The target is a density of 7.864 g/cm³ for TaAlO4 (P-4m2), with a tolerance of 0.030 g/cm³. The setting varied is the pressure. Each run uses PET-OMat-S+D3(BJ) in UPET 0.3.1. The set of possible settings was limited to 0, 4, 8, 12 and 16 GPa.

The first run, at 0 GPa, gives 7.581 g/cm³. The value obtained so far is too low. Since pressure raises the density, the search moves to 8 GPa. This run gives 7.881 g/cm³. This value meets the target of 7.864 g/cm³ within the tolerance. The search is complete.